The search covers 12 crystals that contain gallium, with the goal of a band gap of 0.699 eV within 0.100 eV. One candidate at a time is calculated with r2SCAN, run in VASP. The formation energy of each candidate is already known from earlier calculations and is listed in the table below.

<table>
<tr><th>candidate</th><th>formation energy (eV/atom)</th></tr>
<tr><td>Li2AlGaSe4 (I-4)</td><td>−1.1722</td></tr>
<tr><td>Ga5InN6 (P2/m)</td><td>−0.1197</td></tr>
<tr><td>Cs2AlGaS4 (C2)</td><td>−1.4118</td></tr>
<tr><td>GaIr2Ge (P2_1/c)</td><td>−0.3634</td></tr>
<tr><td>AlGaIn2Se4 (I222)</td><td>−0.4189</td></tr>
<tr><td>Nb6AlGa (Pm-3)</td><td>−0.2365</td></tr>
<tr><td>AgGaS2 (P3m1)</td><td>−0.4932</td></tr>
<tr><td>MnCr3GaIn (P4mm)</td><td>0.2975</td></tr>
<tr><td>BaAlGa (P-6m2)</td><td>−0.4400</td></tr>
<tr><td>GaInBP3 (Imm2)</td><td>−0.1648</td></tr>
<tr><td>Ga5As2P3 (C2)</td><td>−0.4926</td></tr>
<tr><td>Al2GaIn3N6 (P3m1)</td><td>−0.6201</td></tr>
</table>

The search is guided by a trend seen in earlier results for crystals that contain gallium, where a higher formation energy mostly comes with a smaller band gap. We begin with Ga5As2P3, for which the calculation gives 1.737 eV. The value is above the target. The next candidate therefore has a higher formation energy: Ga5InN6, at −0.1197 eV/atom, gives 0.514 eV. A straight line through the last two results puts the target at a formation energy of about −0.1761 eV/atom. Of the crystals left, GaInBP3 comes nearest (−0.1648 eV/atom), and it gives 0.646 eV. That value is close enough to the target of 0.699 eV, so this crystal is the one sought.